## Which of the crystals of space group Cmmm that contain germanium has the wanted shear modulus

A shear modulus of 33.4 GPa, within 3.0 GPa, is sought among 8 crystals of space group Cmmm that contain germanium. The shear modulus of each candidate is obtained separately from a SevenNet-l3i5 calculation in SevenNet 0.13.0. Earlier calculations give the formation energy of each candidate, as listed in the table below.

| candidate | formation energy (eV/atom) |
|---|---|
| GeSnO4 | -1.577 |
| SiGeO4 | -2.097 |
| LuYMgGe2 | -0.757 |
| GeTeO4 | -1.128 |
| RuGeO4 | -1.235 |
| ZrGeO4 | -2.384 |
| Hf2SiGeO8 | -2.719 |
| LaLuMgGe2 | -0.730 |

Earlier results for crystals of space group Cmmm that contain germanium show that those with a higher formation energy mostly have a lower shear modulus, and this guides the choice of candidates.

1. The search opens with GeSnO4, for which the result is 100.6 GPa.
2. That is too high, so a crystal with a higher formation energy is chosen next: LaLuMgGe2, whose formation energy is -0.730 eV/atom. It gives 31.0 GPa.

The result lies within the allowed deviation from the target, and this crystal ends the search.